## Screening crystals that contain germanium for a target minimum direct gap

We search 12 crystals that contain germanium for one with a minimum direct gap of 2.068 eV to within 0.100 eV, computing each candidate in turn with PBEsol in VASP 6.6.1.

For all candidates, the mean atomic mass is available beforehand:

```
candidate,structure,mean atomic mass (u)
TiGe3O8,Cmmm,33
Sc2GeS4,I-4m2,42
SiGe3O8,C2/m,31
Ge2TeS,R3m,76
CaGeO3,R-3c,32
Ba2Zr2Ge3O12,R-3,46
HfGeO4,P-42_1m,53
HfCd2GeO6,R3,57
SiGe,C2/c,50
Cs2Ge2I3Cl3,P-4m2,90
Sr2ZrGeO6,Fm-3m,44
SiGePbN4,I2_12_12_1,52
```

For crystals that contain germanium, a smaller minimum direct gap has mostly been found together with a higher mean atomic mass, and the selection relies on this.

The search begins with Ge2TeS. Its calculated minimum direct gap is 0.369 eV. Since the value lies below the target, we choose HfGeO4, a crystal with a lower mean atomic mass (53 u). It returns 2.513 eV. From a straight line through the latest two points, the target corresponds to a mean atomic mass of about 58 u. We calculate HfCd2GeO6 (57 u), the closest match, and obtain 2.070 eV. The search concludes with this crystal, which matches the target.